My goal was to find, among 12 crystals of the NiAs type, one whose Fermi velocity comes to 2.7 ×10⁵ m/s within 0.1 ×10⁵ m/s. I ran PBEsol calculations in SIESTA for one candidate at a time. I should mention that the geometries were relaxed beforehand with PBE.

The mean atomic mass is already known for every candidate, and I list it below.

```
candidate  mean atomic mass (u)
CrTe                      89.80
FeSb                      88.80
TiS                       39.96
ZrGe                      81.93
HfSi                     103.29
CrSb                      86.88
CrSe                      65.48
MnSb                      88.35
LaI                      132.91
FeO                       35.92
CoO                       37.47
WC                        97.93
```

I chose with one rule in mind: for crystals of the NiAs type, earlier results show the mean atomic mass and the Fermi velocity mostly rise together, so a higher mean atomic mass points to a higher Fermi velocity.

For ZrGe, my first calculation, I got 4.0 ×10⁵ m/s. That was too high. I tried TiS next, with a mean atomic mass of 39.96 u, which is lower, and found 2.7 ×10⁵ m/s. So this one fits, and I did not need to look further.